So here's the problem: for Hf2TiRuN4 (Pmmm), what pressure gives a lattice parameter c of 6.1395 Å, to within 0.0020 Å? We'll work it out with PBE calculations in VASP 6.6.1. Runs exist for 0, 2, 4 and 6 GPa. Those are the only settings we can pick from.

So first we try 0 GPa. That gives 6.1710 Å. The current value is too high. It is known that pressure usually shortens the lattice parameters. Following that, the next setting is 2 GPa, with a result of 6.1550 Å. If we draw a straight line through the last two runs, it reaches the target at about 3.9 GPa. The nearest setting we can use is 4 GPa, and that gives 6.1399 Å. Since this is within the tolerance of the target value, there is no need for another run.